# Which biaxial strain in the (0001) plane gives AlInO3 (P6_3/mmc) the density we want

What biaxial strain in the (0001) plane puts the density of AlInO3 (P6_3/mmc) at 5.719 g/cm³? Within 0.010 g/cm³ is good enough. We try settings one by one with PET-OMAD-S in UPET. We can't pick any setting we like. We can run at -1.5, -0.75, 0, +0.75 and +1.5 %, and only there.

The first run is at -1.5 %, and it gives 5.868 g/cm³. Right now we are too high. Here is the physics: stretching a crystal usually lowers its density. That points to -0.75 %. The result is 5.816 g/cm³. The straight line through the last two results reaches the target near +0.65 %. So next is +0.75 %, the closest we have. That gives 5.715 g/cm³. That is close enough to 5.719 g/cm³. The search is done after three runs.

Here are all the runs, in the order we made them.

```
strain (%),density (g/cm³)
-1.5,5.868
-0.75,5.816
0.75,5.715
```